The aim was a density of 10.00 g/cm³ for InPd (CsCl type), within 0.01 g/cm³, by varying the biaxial strain in the (001) plane. Calculations used PBE in VASP 6.6.1. Only 0, +1, +2 and +3 % are available as settings for the runs.

At 0 %, the result is 10.17 g/cm³. The current result is too high. Because stretching a crystal usually lowers its density, the search moved to +2 %, which gave 10.05 g/cm³. A straight line through the last two runs points to about +2.8 %. The run at +3 %, the nearest setting, gives 10.00 g/cm³. This lies within the tolerance, which ends the search after three runs.